**Selection of a crystal with a required effective hole mass from crystals that contain sodium**

The question addressed here is which of 9 crystals that contain sodium reaches an effective hole mass of 1.000 mₑ, with a tolerance of 0.030 mₑ. It is answered by calculating the effective hole mass with AM05 in VASP 6.6.1, candidate by candidate. Relaxation of the crystal structures had been carried out beforehand with r2SCAN.

For each candidate, the band gap is available from earlier work and appears in the table below.

| candidate | structure | band gap (eV) |
|---|---|---|
| NaLiNb2Se6 | Amm2 | 0.7 |
| NaLiTaNbSe6 | Cm | 0.8 |
| NaLiTa2Se6 | Amm2 | 1.0 |
| Na2Mg2SbP | Cm | 0.4 |
| Na4Mg4Sb3P | Cm | 0.5 |
| Na3SbS4 | I-43m | 2.0 |
| NaCu7O4 | C2/m | 0.8 |
| NaLiTaNbSe6 | Amm2 | 0.8 |
| KNa2SbS4 | I-42m | 2.1 |

In earlier results for crystals that contain sodium, those with a larger band gap have, for the most part, a larger effective hole mass. The selection of candidates takes this into account.

The search begins with Na2Mg2SbP, for which the calculated effective hole mass is 0.374 mₑ. With the value too low, Na3SbS4 is chosen next for its larger band gap of 2.0 eV. The calculation returns 0.996 mₑ. This is close enough to the target of 1.000 mₑ, and the search concludes with this crystal after two runs.